At which biaxial strain in the (111) plane does the mean nearest-neighbour distance of NaF (rock salt) reach 2.331 Å, within 0.002 Å? I answered this with PBE calculations in CP2K 2026.2. Runs are possible at -2, -1, 0, +1 and +2 % and at no other settings.

The first run, at +2 %, gives 2.373 Å. The result so far is too high. Since stretching a crystal usually moves its atoms apart, I moved to 0 %, which gives 2.352 Å. A straight line through the last two runs reaches the target at about −2.0 %. The nearest setting available is −2 %, which gives 2.332 Å. This meets the target of 2.331 Å within the tolerance, and I stopped after three runs.